Which of 12 films that contain titanium has a work function of 4.31 eV, within 0.03 eV? The work function is calculated for one candidate at a time, with PBEsol in VASP 6.6.1. The table lists the candidates with their mean nearest-neighbour distance. The values come from earlier calculations.

| candidate | crystal structure | film | mean nearest-neighbour distance (Å) |
|---|---|---|---|
| TiNbSi2(100) | – | 7 Å, Nb at the surface | 2.6118 |
| Ti2TaWN2(110) | P4mm | 4.3 Å | 2.0013 |
| NaLiTi2O4(010) | C2/m | 5.8 Å | 1.9680 |
| TiAl4Ni(010) | Amm2 | 5.9 Å | 2.5503 |
| Ti2HgSn(110) | – | 7 Å, Hg at the surface | 2.8388 |
| TiNbSi4(110) | F222 | 8.3 Å | 2.4968 |
| TiCu(001) | P4/nmm | 17.5 Å | 2.5585 |
| ZrTiN2(10-10) | R-3m | 5.4 Å | 1.9857 |
| Ti2In3N5(110) | – | 8 Å, Ti at the surface | 2.1120 |
| HfTiN2(10-10) | P-3m1 | 10.5 Å | 2.1311 |
| TiCuRuW(110) | P4mm | 4.4 Å | 2.5514 |
| Ti2V2CN(100) | C2/m | 6.8 Å | 1.9765 |

Earlier results for films that contain titanium suggest a rule. A larger mean nearest-neighbour distance mostly comes with a larger work function. Candidates were chosen with this in mind.

First, TiCu(001) is tried. It gives a work function of 4.25 eV.

The value is too low. The search moves to a larger mean nearest-neighbour distance. TiNbSi2(100), with 2.6118 Å, gives 3.90 eV.

The result for TiNbSi2(100) goes against the rule of thumb. It lies further from the target. Factors other than the mean nearest-neighbour distance matter as well. The search goes on. Since we are below the target, we move to a larger mean nearest-neighbour distance and try Ti2HgSn(110), with a mean nearest-neighbour distance of 2.8388 Å. This gives 4.28 eV.

The crystal meets the condition. The search took three runs.